**Search over pressure for a prescribed lattice parameter a in Sr2TiSnO6 (P4/mmm)**

Calculations with vdW-DF-C09 in SIESTA 5.4.2 were used to find the pressure that brings the lattice parameter a of Sr2TiSnO6 (P4/mmm) to 3.975 Å within 0.003 Å. The computed settings are restricted to 0, 2, 4 and 8 GPa.

At 0 GPa, the first calculation yields 4.007 Å. The value obtained so far is too high, and pressure usually shortens the lattice parameters. The search therefore moved to 2 GPa, where the result is 3.991 Å.

A straight line through the last two runs reaches the target at about 4.0 GPa. The nearest available setting is 4 GPa, which gives 3.976 Å. The result agrees with the target of 3.975 Å within the tolerance, so no further runs were made.